We search 8 films that contain indium for a band gap of 1.199 eV, allowing 0.080 eV either way. One candidate at a time, the band gap is calculated with r2SCAN in the unnamed plane-wave code.

From earlier calculations, we already know the mean nearest-neighbour distance of each candidate. The table below lists these values.

```
candidate           crystal structure                   film  mean nearest-neighbour distance (Å)
Y2Sc3In5N10(010)                    –  8 Å, Y at the surface                                 2.21
InGaZnO4(11-20)                   R3m                  6.7 Å                                 1.93
MnInCu4(10-10)                 P6_3mc                 12.7 Å                                 2.54
ScInCdO4(11-20)                   R3m                  5.1 Å                                 2.04
V2In(100)                      I4/mmm                  7.9 Å                                 2.54
In2CuAgTe2Se2(100)                 C2                 15.2 Å                                 2.55
AlGa4InN6(010)                     Cm                  9.8 Å                                 1.90
Sc2InN3(010)                     Immm                  6.9 Å                                 2.23
```

Earlier results for films that contain indium show that those with a larger mean nearest-neighbour distance mostly have a smaller band gap. We use this to guide the choice among the candidates. The first candidate is Y2Sc3In5N10(010), and its band gap comes out at 0.159 eV. We are too low, which points to a crystal with a smaller mean nearest-neighbour distance. With 1.90 Å, AlGa4InN6(010) fits, and it gives 2.100 eV. A straight line through the last two results puts the target at a mean nearest-neighbour distance of about 2.04 Å. Of the candidates left, ScInCdO4(11-20) comes nearest (2.04 Å), and it gives 1.805 eV. Here the search stops. If we follow the rule that guided it and take the results so far into account, the wanted crystal should have a mean nearest-neighbour distance no lower than 2.04 Å and no higher than 2.21 Å. No untried candidate lies in that interval. Our closest result was for ScInCdO4(11-20), which gave 1.805 eV.